This search looks for the biaxial strain in the (100) plane that gives HfPtS4 (P2/m) a volume per atom of 19.485 Å³, allowing 0.040 Å³. All runs are done in VASP 6.6.1 with PBE+D3(BJ). The settings at which a run can be performed are -2, -1, 0, +1 and +2 %, and no intermediate values are available.

At 0 %, the first calculation yields 19.742 Å³. With the result too high, the search turns to the side indicated by physics: stretching a crystal usually gives it more volume. Accordingly, -2 % is run next and returns 19.277 Å³.

A straight line through the two latest results gives about -1.1 %. The nearest setting that can be used is -1 %. It gives 19.512 Å³. This is within the tolerance of the target, and the search stops after three runs.